Matching a required mean nearest-neighbour distance of Ni2PdPtSi4 (Pm) through the biaxial strain in the (010) plane

Using MACE-MPA-0 in MACE, we searched for the biaxial strain in the (010) plane at which the mean nearest-neighbour distance of Ni2PdPtSi4 (Pm) came to 2.3420 Å, within 0.0006 Å. For this question, the available settings were 0, +0.8, +1.6 and +2.4 %, and each run used one of these values.

The search began at 0 %, with a result of 2.3347 Å. At this point the value was too low. From physics, stretching a crystal usually moves its atoms apart. Following this, +1.6 % was run next and gave 2.3423 Å. As this was close enough to 2.3420 Å, the search was finished. Interpolating between the runs, exactly 2.3420 Å would have been reached at about +1.537 %.